This section describes a search for the strain along [0001] under uniaxial stress that brings the uniaxial stress of Al2GaInO6 (R3) to -2.8 GPa, with a tolerance of 0.5 GPa. All runs use RPBE in the unnamed code. Runs are restricted to the settings -2, -1, +1 and +2 %.

At +1 %, a value of 2.7 GPa is obtained in the first run.

So far the result is too high. It is known that more stretching needs more tensile stress. The search is therefore moved to -1 %, and -2.7 GPa is obtained. This result is accepted as within the tolerance, and the search is concluded.